# Which of the crystals of 5 elements comes closest to the wanted effective electron mass

Which of 12 crystals of 5 elements has an effective electron mass of 0.69 mₑ, within 0.02 mₑ? To find out, we calculate the effective electron mass for one candidate after another with r2SCAN in the unnamed code. We start from the minimum direct gap of each candidate, which earlier calculations provide, as shown in the following table.

```
candidate      structure  minimum direct gap (eV)
MgAu2SiSe3S           Cm                      1.0
BaSrHfTiO6          Pmmm                      2.9
Hf4SiGeSn2O16      P-4m2                      4.0
BeCu2SiSeS3           Cm                      1.7
SrCaHfSnO6          Pmmm                      4.5
ZnGaIn3CdO8          R3m                      1.8
Zn4SiGeSn2O12         R3                      2.5
CdCuAgSiS4           I-4                      1.3
BaSrHfTiO6         F-43m                      3.0
LaAg2BiSe2O2        P4mm                      0.9
YAlGaInO6             R3                      3.6
BaSrTiPbO6          Pmm2                      2.2
```

Since earlier results for crystals of 5 elements show that those with a larger minimum direct gap mostly have a larger effective electron mass, we let the minimum direct gap guide which candidate comes next.

1. A first calculation for BeCu2SiSeS3 gives an effective electron mass of 0.42 mₑ.
2. Below target. A candidate with a larger minimum direct gap is taken: BaSrHfTiO6 (F-43m), minimum direct gap = 3.0 eV, giving 0.69 mₑ.

That matches the target of 0.69 mₑ closely enough, and this crystal is the one the search was after.